At which biaxial strain in the (111) plane does InP (zinc blende) reach a strain normal to the plane of 1.14 %, within 0.10 %? We answer that by running Vashishta calculations in LAMMPS. Keep in mind that the choices are -1.5, -0.75, +0.75 and +1.5 %. We can't do a run at any other setting.

Starting at +1.5 %, we get -1.16 %. The value so far is too low, and we know that a crystal that is stretched in a plane usually gets thinner across it. That points us to +0.75 %, which gives -0.58 %. From a straight line through the last two runs, the target should be around -1.47 %. We run at -1.5 %, the nearest available setting, and get 1.18 %. That's within the tolerance of the target, so we can stop here.